**Band gap across films with (110) faces that contain fluorine: searching for a target value**

The question is which of 9 films with (110) faces that contain fluorine has a band gap of 2.3 eV, within 0.2 eV. The band gap is calculated with r2SCAN in the unnamed code, one candidate at a time.

Earlier calculations give the following mean nearest-neighbour distances for the candidates:

| candidate | crystal structure | film | mean nearest-neighbour distance (Å) |
|---|---|---|---|
| K2NaAlF6(110) | Fm-3m | 8.6 Å | 2.019 |
| SrF2(110) | fluorite | 8.2 Å | 2.433 |
| Cs2YAgF6(110) | Fm-3m | 13.3 Å | 2.364 |
| HfNF(110) | half-Heusler | 16.3 Å | 2.161 |
| Cs2SiF6(110) | Fm-3m | 6.3 Å | 1.991 |
| LiF(110) | rock salt | 10.1 Å | 1.931 |
| Cs2TlMoF6(110) | Fm-3m | 6.8 Å | 2.272 |
| K2SiF6(110) | Fm-3m | 5.7 Å | 1.915 |
| La2SeNF(110) | C2/m | 15.1 Å | 2.459 |

What helps in picking candidates is that, for films with (110) faces that contain fluorine, earlier results mostly pair a larger mean nearest-neighbour distance with a smaller band gap.

First up is K2SiF6(110), with a band gap of 7.9 eV.

We are above the target, so I chose SrF2(110), which has a larger mean nearest-neighbour distance (2.433 Å). The calculation gives 6.4 eV.

Too high. A larger mean nearest-neighbour distance should help, so La2SeNF(110) is next, with a mean nearest-neighbour distance of 2.459 Å, and it gives 2.4 eV.

So this crystal is the one, found after three runs.